A crystal with a mean nearest-neighbour distance of 2.37 Å (tolerance 0.03 Å) is sought among 14 crystals of three elements. Each candidate is calculated in turn, using LAK in VASP.

Known mean atomic masses of the candidates:

```
candidate  structure  mean atomic mass (u)
AgBiF4        Pmn2_1                    65
K2SnCl6        Fm-3m                    46
ZrTa3Si4          Pm                    93
AgBS2          I-42d                    46
Al2CoRu       P4/mmm                    53
ZrTi6N7         R-3m                    34
K2ZnH4        I4/mmm                    21
TiVN2           R-3m                    32
Hf3TiO8         C222                    59
TaNb2P3       I4/mmm                    77
ZrCdN2          R-3m                    58
SiPbP2         I-42d                    74
PbAs2O6        P-31m                    50
CdPbS2        P4/mmm                    96
```

Earlier results for crystals of three elements show that those with a higher mean atomic mass mostly have a larger mean nearest-neighbour distance. This trend, which holds for crystals of three elements, was used to guide the choice.

The first candidate is ZrTa3Si4. Its mean nearest-neighbour distance comes out as 2.53 Å. The value exceeds the target. A lower mean atomic mass is chosen, that of TaNb2P3 (77 u), giving 2.50 Å. This is too high, so a crystal with a lower mean atomic mass is taken next: AgBiF4, with 65 u. It gives 2.37 Å. With this result the search ends, since this crystal is the one being looked for.